My target is a transverse strain of 0.27 % for TaNbP2 (Pmm2), with a tolerance of 0.03 %. I vary the strain along [100] under uniaxial stress and calculate each setting with PBEsol in CP2K. Runs are possible only at -1, -0.5, +0.5 and +1 %, so the answer has to come from these settings.

At −0.5 % I get 0.13 %. The value so far was too low. Since a crystal that is stretched in one direction usually shrinks across it, I moved to −1 %, on the side this points to, and obtained 0.26 %. This is within the tolerance, so I stopped the search after two runs.